# Locating the thickness of a film with (001) faces that yields a desired minimum direct gap for MgTa2O6 (P4_2/mnm)

We determine the thickness of a film with (001) faces at which MgTa2O6 (P4_2/mnm) attains a minimum direct gap of 2.787 eV to within 0.020 eV, using PBE in CP2K. The structures used here were obtained from an earlier relaxation with PBEsol. Runs can be carried out only at 4.6, 9.2, 13.8 and 18.4 Å, with no intermediate settings.

The first run, at 13.8 Å, gives 2.743 eV. This is too low, and one run does not show which direction raises it. A second run at 4.6 Å gives 1.659 eV.

The wrong direction was taken, so the next run lies on the other side, at 18.4 Å. It gives 2.786 eV. This value falls inside the tolerance, which concludes the search.